Using PBE+D3(BJ) in the unnamed code, I looked for the pressure that brings the volume per atom of InBiSb2Te6 (R3m) to 30.92 Å³, to within 0.07 Å³. Keep in mind that we can run it at 0, 0.5, 1 and 2 GPa, and at no other setting.

I started at 0 GPa, which gave 31.68 Å³. Up to now the value is too high. It is known that pressure lowers the volume per atom. Following that, the search moves on to 0.5 GPa, where the result is 31.28 Å³. A straight line through the last two runs reaches the target at about 0.95 GPa. The nearest setting available is 1 GPa, which gave 30.93 Å³. That meets the target within the tolerance, so there was no need to go further. In all, the search used three runs.

I have collected all of these runs in the table below, kept in the order in which they were made.

```
pressure (GPa)  volume per atom (Å³)
0                              31.68
0.5                            31.28
1                              30.93
```